## A target minimum direct gap among crystals that contain silicon

I have 14 crystals that contain silicon to choose from and want one with a minimum direct gap of 1.76 eV, within 0.10 eV. The minimum direct gap is calculated with PBE in GPAW, candidate by candidate.

The following table lists the mean nearest-neighbour distance for every candidate, as known from earlier calculations.

```
candidate    structure  mean nearest-neighbour distance (Å)
Ca3SiSe           P3m1                                 2.97
HgSiO3            C2/m                                 1.85
Ti3Pt3SiGe2      I-4m2                                 2.57
Si3Sn2C5            Cm                                 1.95
SiC2              P3m1                                 1.73
Si3Sn           Pmn2_1                                 2.42
SnSiO4          Pmn2_1                                 1.88
HfTi2Si3C6          Cm                                 1.95
FeSi             P2_13                                 2.29
SiGe              Pnma                                 2.40
Sr2ZrSi2O8        P4bm                                 1.82
MoSiH2O6           R-3                                 1.55
Si7Ge8Sn         P-4m2                                 2.45
HfSi3O8           Immm                                 1.83
```

For crystals that contain silicon, earlier results suggest that the minimum direct gap is mostly smaller where the mean nearest-neighbour distance is larger. I let this guide the search. The first candidate is HfSi3O8. Its minimum direct gap comes out as 3.57 eV. Since the value is too high, I choose a crystal with a larger mean nearest-neighbour distance, namely Si3Sn at 2.42 Å. Its result is 0.23 eV. If I draw a straight line through the last two results, the target falls at a mean nearest-neighbour distance of about 2.15 Å. The closest remaining candidate is FeSi, at 2.29 Å, and it yields 0.17 eV. The result for FeSi moved away from the target, against the rule of thumb, so the mean nearest-neighbour distance is not all that counts. I carry on with the search. Since the value is too low, I choose a crystal with a smaller mean nearest-neighbour distance, namely SnSiO4 at 1.88 Å. Its result is 1.74 eV. That matches the target of 1.76 eV, and I stop after four runs.